### Searching over share of Al replaced by Ga for a target Debye temperature in Al4SbAs3 (Pmm2)

Our question: at what share of Al replaced by Ga does the Debye temperature of Al4SbAs3 (Pmm2) reach 322.97 K, within 2.00 K? We answer it with PBEsol calculations in VASP 6.6.1. Keep in mind that we cannot pick any setting we like. Runs exist for 0, 25, 50 and 75 % and nothing else.

The first run is at 50 %. It gives 326.18 K.

That is too high. One run does not tell us which way to go. So we make a second run, at 25 %. It gives 337.23 K.

That moved us away from the target. We turn around and try 75 %. The result is 318.38 K.

Here we must stop. The results for 50 % and 75 % bracket the target of 322.97 K. Yet both miss the tolerance, and there is no setting between them. We report 50 % as the closest, with 326.18 K. Linear interpolation puts the target near 60 %.

The runs above are summarised below. Read the table from top to bottom to follow the order of work.

| share replaced (%) | elastic Debye temperature (K) |
|---|---|
| 50 | 326.18 |
| 25 | 337.23 |
| 75 | 318.38 |